The aim is to find, among 9 crystals that contain carbon, one with a bulk modulus of 200.07 GPa, within 3.00 GPa. Candidates are calculated one after the other with PET-OMat-S in UPET 0.3.1.

Previous calculations provide the following formation energy for the candidates.

<table>
<tr><th>candidate</th><th>structure</th><th>formation energy (eV/atom)</th></tr>
<tr><td>HfTiV2C2N2</td><td>P4/mmm</td><td>-0.97</td></tr>
<tr><td>ZnNi3C</td><td>Pm-3m</td><td>-0.09</td></tr>
<tr><td>V6AlSiC4</td><td>P-6m2</td><td>-0.55</td></tr>
<tr><td>V2CN</td><td>P-6m2</td><td>-0.76</td></tr>
<tr><td>Ta2Nb2CN3</td><td>P4/mmm</td><td>-0.84</td></tr>
<tr><td>ZrTiInC</td><td>P-6m2</td><td>-0.69</td></tr>
<tr><td>Hf3CN2</td><td>C2/m</td><td>-1.59</td></tr>
<tr><td>ZrC</td><td>rock salt</td><td>-0.92</td></tr>
<tr><td>Ti2Nb4C3</td><td>P-3m1</td><td>-0.55</td></tr>
</table>

Previous results on crystals that contain carbon indicate that the bulk modulus is mostly lower when the formation energy is higher. This trend directs the search.

For V2CN, the first candidate, the bulk modulus is 246.68 GPa.

This is too high, so the next candidate has a higher formation energy: V6AlSiC4, with -0.55 eV/atom. It gives 198.79 GPa.

This matches 200.07 GPa within the tolerance. The search ends here.